We look for the biaxial strain in the (0001) plane at which Ta3NbC4 (R-3m) has a volume per atom of 11.319 Å³, within 0.020 Å³. The runs use PET-MAD-S 1.6 in UPET. The available settings are -1.5, 0, +1.5 and +3 %. No other settings can be run.

We start at 0 %. The result is 11.156 Å³. Because stretching a crystal usually gives it more volume, a result that is too low calls for a move toward +3 %. That run gives 11.493 Å³. From the last two runs, a straight line hits the target at roughly +1.5 %. At +1.5 %, the closest setting, the result is 11.317 Å³. The value is close enough. The search ends after three runs.